**Which share of B replaced by Al gives the target in-plane Young's modulus in BP (single layer)**

The question is what share of B replaced by Al brings the in-plane Young's modulus of BP (single layer) to 98.92 N/m, give or take 4.00 N/m. It is settled by PBEsol calculations in GPAW 26.7.0. Calculations are limited to 0, 25, 50, 75 and 100 %.

At 100 %, the first calculation gives 56.15 N/m. 75 % comes next and gives 68.61 N/m. The opening run, made at the end of the range, came out too low, which left only one direction to search. The last two runs, joined by a straight line, point to about 14 %. The run is made at 25 %, the nearest setting, and gives 99.39 N/m. This is close enough, and the search ends.